Here I determine the pressure at which ZnF2 (rutile) reaches a band gap of 3.58 eV, within 0.01 eV, by calculation with PBE in GPAW. I can only carry out calculations at 0, 4, 8 and 16 GPa and at no other setting.

A first run at 4 GPa yields 3.49 eV. The value is below the target. To learn which direction raises it, I run a second point at 16 GPa and get 3.58 eV. I am now within the tolerance of the target and stop after two runs.